### A crystal with a set Young's modulus among crystals that contain nitrogen

Which of 11 crystals that contain nitrogen has a Young's modulus of 270.39 GPa, within 10.00 GPa? The Young's modulus is calculated with PET-OMat-S in UPET, one candidate at a time. The formation energy of every candidate is known from earlier calculations:

| candidate | formation energy (eV/atom) |
|---|---|
| SiGe2Sn3N8 (Cm) | 0.02 |
| ZrTa4N5 (P-6m2) | -1.25 |
| Ge3P2N2 (P2_1/m) | 0.19 |
| Al3Ga2As3N2 (Cm) | -0.42 |
| AlGa2In2N5 (I-4m2) | -0.43 |
| TiNb2CrN4 (P2/m) | -1.01 |
| Zr2Hf4C5N (Cm) | -1.16 |
| Cd3WN4 (Pmn2_1) | -0.02 |
| TaNbN2 (P-3m1) | -0.95 |
| ZrHf6TiN8 (Fm-3m) | -1.80 |
| Ta6CN2 (P-31c) | -0.85 |

Earlier results for crystals that contain nitrogen show that a higher formation energy mostly goes with a lower Young's modulus. This guides the choice.

1. Candidate one is Al3Ga2As3N2, at 129.24 GPa.
2. This is too low, so the next candidate has a lower formation energy: TiNb2CrN4, at -1.01 eV/atom. It gives 263.83 GPa.

With this result, the crystal sought is found after two runs.